The goal is an effective electron mass of 0.648 mₑ, within 0.020 mₑ. We test 12 crystals that contain germanium one by one, using PBE in CP2K. Structural relaxation was done separately, with PBEsol.

For each candidate, the minimum direct gap is known from earlier calculations. The values are as follows.

| candidate | structure | minimum direct gap (eV) |
|---|---|---|
| TaAlGe2O6 | Fm-3m | 2.08 |
| Si2Ge3Sn | Imm2 | 0.64 |
| ZrHfGeSnO8 | I-4 | 3.66 |
| SiGe5N8 | I-4 | 2.34 |
| Si6GeC7 | R3m | 3.16 |
| ScTaGe2O6 | P4/mmm | 1.49 |
| Zn2GeO3 | Imm2 | 0.93 |
| Ge5SnN8 | R-3m | 1.38 |
| SiGeO4 | Pmn2_1 | 2.76 |
| Li8SiGeO8 | Amm2 | 4.63 |
| MgGeO3 | C2/m | 2.48 |
| Si3GeO8 | Cmmm | 3.73 |

In earlier results for crystals that contain germanium, a larger effective electron mass mostly comes with a larger minimum direct gap. Candidates are chosen with this in mind.

First, SiGeO4: the effective electron mass is 0.364 mₑ. Since this is too low, a crystal with a larger minimum direct gap is taken next: Li8SiGeO8, with a minimum direct gap of 4.63 eV, which gives 0.639 mₑ. The tolerance is met. The search is complete after two runs.